Target: an entropy at 298 K of 23.32 J/(K·mol of atoms), within 0.10 J/(K·mol of atoms), for OsSi (CsCl type). Setting varied: share of Os replaced by Ru. Method: PBEsol in VASP 6.6.1. Calculations are available only at 0, 25, 50, 75 and 100 %.

The search starts at 0 %, which gives 25.89 J/(K·mol of atoms). Starting from an end of the range gave a value that was too high. All remaining settings lie on one side, and 25 % is next. The result is 25.23 J/(K·mol of atoms). Drawing a straight line through the last two points puts the target near 97 %. At 100 %, the nearest available setting, the value is 23.25 J/(K·mol of atoms). That result meets the target of 23.32 J/(K·mol of atoms) within the tolerance. The search stops after three runs.